The question is which of 14 crystals that contain oxygen has a minimum direct gap of 4.7 eV, within 0.2 eV. It is answered by calculating the minimum direct gap of the candidates one by one, with BLYP in Quantum ESPRESSO. The crystal structures used here had been relaxed beforehand with a different method, r2SCAN.

Before the search is started, the mean atomic mass is known for every candidate, as shown below.

```
candidate,structure,mean atomic mass (u)
Ba2TiPbO6,Pmm2,62.6
B2O3,Cmc2_1,13.9
Ba3Sr5Ti8O24,P4/mmm,40.4
K2Na2I2O,I4/mmm,56.3
WMoO6,Imma,47.0
B2O3,P3_121,13.9
Mg4CdO5,I-4m2,29.0
InTlB2O6,R-3,43.7
ZrHfTi2O8,Cm,41.1
PbSb2O6,P-31m,60.7
HfSiO4,I4_1/amd,45.1
Cd2GeSn2O8,C2/m,51.0
Na2CaSiO4,I-42m,22.3
AlInCu2O4,P2/m,41.6
```

From earlier results it is known that, for crystals that contain oxygen, the minimum direct gap is mostly smaller when the mean atomic mass is higher. This rule, which is limited to crystals that contain oxygen, is followed here.

The first candidate is Mg4CdO5, for which a minimum direct gap of 2.0 eV is obtained.

This result is too low, so a crystal with a lower mean atomic mass is chosen next: B2O3 (Cmc2_1), whose mean atomic mass is 13.9 u. It gives 9.1 eV.

By a linear estimate through the last two points, a mean atomic mass of about 23.3 u would be needed. Of the candidates not yet calculated, Na2CaSiO4 comes nearest, at 22.3 u, and its result is 4.7 eV.

The target, 4.7 eV, is met within the tolerance, so the search ends with this crystal after three runs.